# Hf (hcp): finding the biaxial strain in the (10-10) plane that gives the wanted Fermi velocity

To find the biaxial strain in the (10-10) plane at which the Fermi velocity of Hf (hcp) comes to 4.58 ×10⁵ m/s, give or take 0.01 ×10⁵ m/s, I did a series of r2SCAN runs in VASP. Runs are possible at -1.5, -0.75, 0, +0.75 and +1.5 % and at no other settings.

At 0 % the result is 4.65 ×10⁵ m/s. That is too high, and one run does not show which way to go, so I tried +1.5 %. It gives 4.47 ×10⁵ m/s.

The linear estimate from the last two points is about +0.58 %. I ran the closest available setting, +0.75 %, and got 4.57 ×10⁵ m/s. This meets the target of 4.58 ×10⁵ m/s within the tolerance, and I stopped after three runs.